The aim is a lattice parameter b of 4.5633 Å (tolerance 0.0008 Å) for Ag2PdO2 (Immm), to be reached by varying the pressure. Calculations use PBE in VASP. Runs can be carried out only at 0, 2, 4 and 8 GPa, with no intermediate settings.

We start at 0 GPa and obtain 4.5654 Å. 4 GPa is chosen next because the value is too high and pressure usually shortens the lattice parameters. This run gives 4.5552 Å. Since the results at 0 GPa and 4 GPa bracket the target, we run at 2 GPa, between them, and obtain 4.5633 Å. This lies within the tolerance, and the search ends after three runs.